The aim is to find the pressure at which PbS (rock salt) has a band gap of 0.96 eV, to within 0.01 eV. Calculations use GLLB-SC in GPAW. All structures had first been relaxed using r2SCAN. The choice of setting is limited to 0, 1, 2 and 3 GPa.

First run: 0 GPa, giving 1.15 eV. The starting setting was at the edge of the range, and its value is too high. So the search can only move one way. Next is 1 GPa, with a result of 1.06 eV. Drawing a straight line through the last two results gives about 2.1 GPa. At 2 GPa, the nearest setting, the result is 0.96 eV. The result meets the target of 0.96 eV within the tolerance. The search ends after three runs.